At which biaxial strain in the (11-20) plane does the density of Al2AsP (P3m1) come to 3.187 g/cm³, within 0.010 g/cm³? Calculations with PET-OMat-S+D3(BJ) in UPET answer this. Keep in mind that calculations are possible at -2.4, -1.2, 0, +1.2 and +2.4 % only.

At +2.4 %, the first run gives 2.990 g/cm³. So far the result is too low, and it is known that stretching a crystal usually lowers its density. The search therefore continues with 0 % and obtains 3.092 g/cm³. Drawing a straight line through the last two results gives an estimate of about -2.2 %. We run at -2.4 %, the nearest available setting, and get 3.184 g/cm³. That is close enough to 3.187 g/cm³ to lie within the tolerance, so the search stops after three runs.